# Finding the pressure that brings AlSb (R-3m) to a chosen lattice parameter c

To find where the lattice parameter c of AlSb (R-3m) comes to 14.555 Å, within 0.020 Å, we vary the pressure and calculate each setting with LDA+SOC in VASP. Only the settings 0, 2, 4 and 6 GPa are available for calculation.

The search opens at 4 GPa with a result of 14.416 Å. So far the result is too low, and physics points the way: pressure usually shortens the lattice parameters. The search therefore tries 2 GPa and obtains 14.564 Å. That is within the tolerance, so the search stops here.